Finding a target band gap among crystals that contain scandium

The task is to find, among 8 crystals that contain scandium, one with a band gap of 0.68 eV, within 0.10 eV. Candidates are calculated one by one with PBEsol in Quantum ESPRESSO 7.5.

We start from known values. Earlier calculations give the following formation energy for the candidates:

```
candidate    structure  formation energy (eV/atom)
Y2Sc2InN5         I4mm                       −1.50
ScGaN2            Pmmn                       −1.11
La2ScGa9         P-3m1                       −0.49
Sc2Sn2Te4Se         Cm                       −0.81
YScInN3           P2/m                       −1.23
Sc2In         P6_3/mmc                       −0.43
Cs2ScAgCl6       P-3m1                       −1.86
Sc2TiO5         Cmc2_1                       −3.48
```

For crystals that contain scandium, a higher formation energy mostly goes with a smaller band gap. We use this to pick the next candidate. Sc2In is calculated first. It gives 0.00 eV. Too low. Next comes a crystal with a lower formation energy, Sc2Sn2Te4Se (−0.81 eV/atom). Result: 0.41 eV. Linear estimate from the last two results: a formation energy of about −1.06 eV/atom. The nearest remaining candidate is ScGaN2 (−1.11 eV/atom). Result: 1.43 eV. Summary of the search. Expected range of the formation energy: −1.11 eV/atom to −0.81 eV/atom. Untried candidates in that range: none. Closest result: Sc2Sn2Te4Se, with 0.41 eV. The search ends without finding the wanted crystal.